To find the biaxial strain in the (0001) plane at which WMoTe4 (P-6m2) has a minimum direct gap of 1.043 eV (within 0.009 eV), calculations were run with optB88-vdW using SIESTA 5.4.2. The geometries were not relaxed with the method used for the values here, but with rev-vdW-DF2. Within this data set, results can only be looked up at -2.25, -1.5, -0.75 and 0 %.

Starting at 0 %, the calculation gives 0.926 eV. The search started at one end of the available settings. That first value is too low, so the remaining candidates all lie on one side, and −1.5 % comes next. Its result is 1.047 eV. This meets the target of 1.043 eV within the tolerance. The search took two runs in total.